To find the strain along [001] under uniaxial stress that brings the uniaxial stress of Ti3W4 (Fmmm) to 2.0 GPa within 0.4 GPa, runs with EAM in LAMMPS are made at several settings. Runs could be performed at -1.6, -0.8, +0.8 and +1.6 % and at no other settings.

To begin with, a run at -0.8 % gives -2.0 GPa. Here the value was too low, and more stretching needs more tensile stress. The next setting chosen on that basis was +1.6 %, giving 4.0 GPa. The last two runs, joined by a straight line, point to about +0.80 %. The closest available setting, +0.8 %, gives 2.0 GPa. That result is within the tolerance, and no further runs were needed.